## Which strain along [0001] under uniaxial stress yields the wanted volume per atom in K4CdP2 (R-3m)

Which strain along [0001] under uniaxial stress gives K4CdP2 (R-3m) a volume per atom of 33.581 Å³? A deviation of up to 0.030 Å³ is accepted. The volume per atom is calculated with LDA in VASP 6.6.1. The available settings are 0, +1, +2 and +3 %. No others can be computed.

We start at 0 % and get 33.173 Å³. The value so far is too low. Since stretching a crystal usually gives it more volume, the next setting is +2 %. It gives 33.568 Å³. This is within the tolerance. The search ends.